Search of crystals that contain vanadium for a target longitudinal speed of sound

This memo records a search among 8 crystals that contain vanadium for a longitudinal speed of sound of 8.2 km/s within 0.1 km/s, calculating one candidate at a time with SevenNet-l3i5 in SevenNet.

Known mean atomic mass for all candidates:

```json
[
  {"candidate": "VGaGe", "structure": "Fdd2", "mean atomic mass (u)": 64.4},
  {"candidate": "VMoN2", "structure": "Pmm2", "mean atomic mass (u)": 43.7},
  {"candidate": "V6AlAs", "structure": "Pm-3", "mean atomic mass (u)": 50.9},
  {"candidate": "Hf3VN4", "structure": "Pm-3m", "mean atomic mass (u)": 80.3},
  {"candidate": "TiVC2", "structure": "Imma", "mean atomic mass (u)": 30.7},
  {"candidate": "TiTaVC3", "structure": "Imm2", "mean atomic mass (u)": 52.6},
  {"candidate": "HfVCN", "structure": "R3m", "mean atomic mass (u)": 63.9},
  {"candidate": "V2FeRu", "structure": "P4/mmm", "mean atomic mass (u)": 64.7}
]
```

Within crystals that contain vanadium, earlier results link a higher mean atomic mass to a lower longitudinal speed of sound in most cases. The selection relies on this.

1. First run: HfVCN, giving 7.1 km/s.
2. The last value is too low. Moving to a lower mean atomic mass, the next candidate is V6AlAs, with 50.9 u. It gives 6.0 km/s.
3. The rule of thumb fails for V6AlAs, whose result moved away from the target. The mean atomic mass is not the sole influence. Further candidates follow. Since the value falls short of the target, TiVC2 is chosen next for its lower mean atomic mass of 30.7 u. Result: 9.3 km/s.
4. The result is above the target, so the next candidate has a higher mean atomic mass: VMoN2, at 43.7 u. It gives 8.2 km/s.

This is the crystal sought, and the search ends.